Density of GeSn3C2 (I-4m2) as a function of strain along [110] under uniaxial stress

We asked at which strain along [110] under uniaxial stress the density of GeSn3C2 (I-4m2) reaches 6.438 g/cm³, to within 0.004 g/cm³, and answered this with PBEsol calculations in GPAW. Runs could be performed only at -2, -1, 0, +1 and +2 %.

A first run at 0 % gives 6.430 g/cm³.
Our value is too low. We know that stretching a crystal usually lowers its density, so the next setting to try is -1 %, and it yields 6.450 g/cm³.
None of the settings reaches the target of 6.438 g/cm³ within the tolerance. It lies between the results for the neighbours -1 % and 0 %. Of these, 0 % is closer, giving 6.430 g/cm³, and a straight line between the two results reaches the target at about -0.4 %.